Which of the point defects in crystals that contain molybdenum meets a set maximum gap near the Fermi level

Target: a maximum gap near the Fermi level of 1.23 eV, within 0.10 eV, from a pool of 14 point defects in crystals that contain molybdenum. Each run covers one candidate, using r2SCAN+D3(BJ)-ATM in the unnamed code. Earlier calculations give the distance to the site's neighbours of each candidate, listed below.

| candidate | crystal structure | defect | mean distance to neighbours (Å) |
|---|---|---|---|
| Sr2ZnMoO6 | I4/m | W-doped, cell of 40 atoms | 1.9150 |
| MoSeS | R3m | P-doped, −3% biaxial strain in the (0001) plane, cell of 36 atoms | 2.3849 |
| MoSe2 | R3m | P-doped, −0.75% biaxial strain in the (0001) plane, cell of 36 atoms | 2.3964 |
| CaMoO4 | I4_1/a | Ta-doped, cell of 48 atoms | 1.8639 |
| MoS2 | – | Sb-doped, sheet, cell of 36 atoms | 2.5491 |
| ZnMoO4 | P2/c | Ag-doped, cell of 24 atoms | 2.2103 |
| Ba3MoO6 | C2/m | P-doped, cell of 30 atoms | 2.5983 |
| Mo2Te3Se | P3m1 | Br-doped, cell of 24 atoms | 2.6601 |
| WMo3S8 | Cm | Ta-doped, cell of 48 atoms | 2.4376 |
| SrMoO4 | I4_1/a | Ti-doped, cell of 24 atoms | 1.8341 |
| Mo3Se4 | R-3 | 6.25% Te | 2.7361 |
| WMoS4 | P-6m2 | 25% Sc, −0.5% biaxial strain in the (0001) plane | 2.4525 |
| WMo3SeS7 | P3m1 | Cl-doped, cell of 48 atoms | 2.5220 |
| Mo4Se3S5 | P3m1 | As-doped, cell of 36 atoms | 2.5265 |

For point defects in crystals that contain molybdenum, earlier results mostly pair a larger distance to the site's neighbours with a smaller maximum gap near the Fermi level. Candidates are picked with this in mind.

First up is Ta-doped WMo3S8: 0.65 eV. Since the result falls short, the next pick has a smaller distance to the site's neighbours: Ag-doped ZnMoO4 at 2.2103 Å, yielding 1.22 eV. That matches the target of 1.23 eV, and the search among crystals stops here.